# Finding the biaxial strain in the (100) plane at which Si12Ge3Sn (Cm) reaches a target density

The question is which biaxial strain in the (100) plane gives Si12Ge3Sn (Cm) a density of 3.199 g/cm³, with a tolerance of 0.005 g/cm³. PET-MAD-S 1.6 calculations in UPET settle it. The choice is limited to 0, +0.8, +1.6 and +2.4 %, since calculations are possible at these settings and at no others.

The first run, at 0 %, gives 3.264 g/cm³. It is known that stretching a crystal usually lowers its density. Because the current value is too high, the next run used +0.8 % and obtained 3.231 g/cm³.

By a straight line through the last two runs, the target lies at about +1.58 %. Taking the nearest setting, +1.6 %, the result is 3.198 g/cm³. Since the result is within the tolerance, the search ends.

The table below lists every run described above, in the order in which they were made.

| strain (%) | density (g/cm³) |
|---|---|
| 0 | 3.264 |
| 0.8 | 3.231 |
| 1.6 | 3.198 |